## Effective hole mass among crystals that contain sodium

Among 13 crystals that contain sodium, one with an effective hole mass of 0.183 mₑ, within 0.030 mₑ, was sought. Candidates were calculated one after another with LDA, using SIESTA. Values of minimum direct gap from earlier calculations were available for all candidates and are given below.

<table>
<tr><th>candidate</th><th>structure</th><th>minimum direct gap (eV)</th></tr>
<tr><td>NaSrP</td><td>P-62m</td><td>1.2</td></tr>
<tr><td>CsNa2As</td><td>Heusler</td><td>0.7</td></tr>
<tr><td>NaIn2CuTe2Se2</td><td>C2</td><td>0.3</td></tr>
<tr><td>Na2Li2TeSe</td><td>R3m</td><td>2.2</td></tr>
<tr><td>NaAlS2</td><td>I-42d</td><td>3.6</td></tr>
<tr><td>NaLi5Sb2</td><td>P3m1</td><td>1.5</td></tr>
<tr><td>NaLiTa2O6</td><td>R3</td><td>3.3</td></tr>
<tr><td>NaTaO2</td><td>P6_3/mmc</td><td>1.5</td></tr>
<tr><td>NaLi5As2</td><td>P3m1</td><td>1.4</td></tr>
<tr><td>CsNa2P</td><td>Heusler</td><td>1.0</td></tr>
<tr><td>NaLiBr2</td><td>P4/mmm</td><td>4.5</td></tr>
<tr><td>NaTlI2</td><td>P4/mmm</td><td>2.2</td></tr>
<tr><td>NaAlTe2</td><td>I-42d</td><td>2.2</td></tr>
</table>

Earlier results for crystals that contain sodium showed that those with a larger minimum direct gap mostly had a larger effective hole mass, and this guided the choice of candidates.

The search began with NaTaO2, which gave 0.606 mₑ.

Too high. The search moved to a smaller minimum direct gap and chose CsNa2As, at 0.7 eV, which gave 0.192 mₑ.

The crystal therefore met the requirement, and the search stopped here.